Screening crystals of space group R-3m for a given bulk modulus

The aim is to find, among 12 crystals of space group R-3m, one with a bulk modulus of 136.40 GPa (tolerance 7.00 GPa). Each candidate is calculated in turn with PET-OMAD-S in UPET. The mean nearest-neighbour distance of each candidate is known from earlier calculations and listed below.

| candidate | mean nearest-neighbour distance (Å) |
|---|---|
| AlCuTe2 | 2.77 |
| LiAlO2 | 1.96 |
| CdPbS2 | 2.78 |
| TiTaGe2 | 2.57 |
| ScAl2BiN4 | 2.16 |
| RbLuTe2 | 3.17 |
| Nb5Al2C3 | 2.31 |
| KBiS2 | 2.92 |
| NaYS2 | 2.77 |
| Ba2SbCl | 3.37 |
| HfTiGe2 | 2.59 |
| TiMo2B6 | 1.95 |

Among crystals of space group R-3m, a larger mean nearest-neighbour distance has mostly gone with a lower bulk modulus in earlier results. The choice follows this.

1. For Ba2SbCl, the first candidate, the result is 22.95 GPa.
2. Too low. Next is HfTiGe2, with the smaller mean nearest-neighbour distance of 2.59 Å, giving 115.12 GPa.
3. A linear estimate from the last two results points to a mean nearest-neighbour distance near 2.41 Å, so we take Nb5Al2C3 (2.31 Å), the nearest remaining, and get 172.32 GPa.
4. A straight line through the last two results puts the target at a mean nearest-neighbour distance of about 2.49 Å. Closest among those left is TiTaGe2 (2.57 Å), which gives 132.32 GPa.

The result is within tolerance, so this is the crystal sought, and the search ends after four runs.